Finding the strain along a shortest lattice vector under uniaxial stress that gives BiSbTeSe2 (single layer) a chosen mean nearest-neighbour distance

For BiSbTeSe2 (single layer), we look for the strain along a shortest lattice vector under uniaxial stress at which the mean nearest-neighbour distance comes to 2.874 Å, within 0.001 Å. Each run is a calculation with PBEsol in VASP. Calculations are available only at the following settings: 0, +1, +2 and +4 %.

We start at 0 % and obtain 2.887 Å. Since the first run already sat at one end of the range of settings and its value was too high, the remaining candidates all lie on one side of it. Of these, +2 % comes next, and it gives 2.880 Å.

If we draw a straight line through the last two results, it meets the target near +3.7 %. We run at +4 %, the closest setting available, and obtain 2.874 Å. That is close enough to 2.874 Å, and the search stops after three runs.